I looked for a band gap of 1.8 eV, within 0.1 eV, among 9 crystals of space group P2/m that contain chlorine. Each candidate was calculated in turn, using r2SCAN in GPAW. Each candidate's mean atomic mass was already available:

```
candidate,mean atomic mass (u)
HfPtP2Cl2,84.40
ZrPtP2Cl2,69.86
CaBrCl,51.81
AlCdS2Cl,47.79
InCdS2Cl,65.36
Y4AsClO4,53.00
TiPtP2Cl2,62.63
ScCdS2Cl,51.39
GaCdS2Cl,56.34
```

I chose by mean atomic mass. In earlier results for crystals of space group P2/m that contain chlorine, crystals with a higher mean atomic mass mostly have a smaller band gap. The first candidate was InCdS2Cl. Its band gap came out at 1.1 eV. That is too low, so I picked a crystal with a lower mean atomic mass: TiPtP2Cl2, at 62.63 u. It gave 0.0 eV. The rule of thumb failed for TiPtP2Cl2. Its result moved away from the target, so mean atomic mass doesn't decide everything. The search went on. Since the value is too low, a crystal with a lower mean atomic mass comes next. That is ScCdS2Cl, at 51.39 u, and it yields 1.6 eV. The value was too low, so the next candidate needed a lower mean atomic mass. AlCdS2Cl has 47.79 u. Its result was 1.8 eV. That matches 1.8 eV within the tolerance. This is the one. It took four runs.